The question is at which pressure the density of La2AlGaO6 (P4/mmm) reaches 7.105 g/cm³, within 0.010 g/cm³. Calculations with PBEsol in VASP 6.6.1 answer it. Only the settings 0, 2.5, 5 and 7.5 GPa are available for runs.

The first run, at 0 GPa, gives 7.013 g/cm³.

The result up to now is too low. The relevant fact is that pressure raises the density. This points toward 2.5 GPa. At 2.5 GPa the value is 7.098 g/cm³.

The result at 2.5 GPa is 7.098 g/cm³. This satisfies the target of 7.105 g/cm³. The search took two runs.